The exercise asked at which share of In replaced by Al the mean nearest-neighbour distance of In8Te2Se3S3 (P3m1) reached 2.516 Å, within 0.010 Å. Calculations with MACE-MPA-0+D3(BJ) in MACE were used to answer it. Only 0, 12.5, 50, 75 and 100 % were open to calculation, so the answer had to be chosen from among these values.

The search started with a run at 0 %, which gave 2.660 Å. With the first run at the end of the available range and its result too high, every remaining candidate lay on one side. We took 12.5 % next and obtained 2.627 Å.

From the last two runs, a linear estimate put the target at about 55 %. The nearest setting we could use was 50 %. It gave 2.558 Å. Treating the last two results as lying on a straight line gave an estimate of about 73 %, so the next run was made at 75 %, yielding 2.517 Å. This fell within the tolerance, so the search was complete after four runs.